Which of 11 crystals that contain aluminium has an effective electron mass of 0.14 mₑ, within 0.01 mₑ? Candidates are calculated one after another with PBE in Quantum ESPRESSO. From previous calculations, the minimum direct gap is available for each candidate. These values are given below.

| candidate | structure | minimum direct gap (eV) |
|---|---|---|
| LaAl2BiO6 | I-42m | 2.59 |
| Al3InN4 | P-6m2 | 2.09 |
| Al4GaSb5 | R3m | 0.53 |
| AlAuSe2 | P6_3/mmc | 1.10 |
| AlAgTe2 | I-42d | 1.03 |
| Al2In3BN6 | P31m | 0.79 |
| Al4As3P | R3m | 1.93 |
| Y2Sc2Al3N7 | R-3m | 1.31 |
| Li2AlGaO4 | C222_1 | 3.86 |
| Al4GaInN6 | Cm | 2.35 |
| Al6Cd4SO12 | I-43m | 2.75 |

For crystals that contain aluminium, earlier calculations indicate that the effective electron mass is mostly larger where the minimum direct gap is larger. Candidates are selected with this in mind.

The first candidate is Al6Cd4SO12, with an effective electron mass of 0.37 mₑ. This is too high, so a crystal with a smaller minimum direct gap is taken next: AlAgTe2, with 1.03 eV. It gives 0.10 mₑ. The linear estimate based on the last two results is a minimum direct gap of 1.28 eV. Y2Sc2Al3N7, with 1.31 eV, is the closest candidate left, and 0.31 mₑ is obtained. A linear estimate from the last two results places the target near a minimum direct gap of 1.08 eV. The closest remaining candidate, AlAuSe2 at 1.10 eV, yields 0.14 mₑ. This matches 0.14 mₑ within the tolerance, so the search is concluded with this crystal.